### The volume per atom of ZnBeTe2 (P-4m2) as a function of biaxial strain in the (001) plane: search for the target value

The biaxial strain in the (001) plane at which the volume per atom of ZnBeTe2 (P-4m2) reaches 24.68 Å³ within 0.04 Å³ is sought. It is determined by PET-OMat-S+D3(BJ) calculations with UPET. Only -1.5, -0.75, 0, +0.75 and +1.5 % are supported as settings for new runs.

The calculation at 0 % yields 24.88 Å³. It is known that stretching a crystal usually gives it more volume. With the current value too high, -1.5 % was therefore chosen next, and 24.50 Å³ was obtained. A straight line through the last two runs reaches the target at about -0.79 %. The nearest available setting is -0.75 %, which gives 24.69 Å³. This result lies within the tolerance of the target value, so no further runs were made.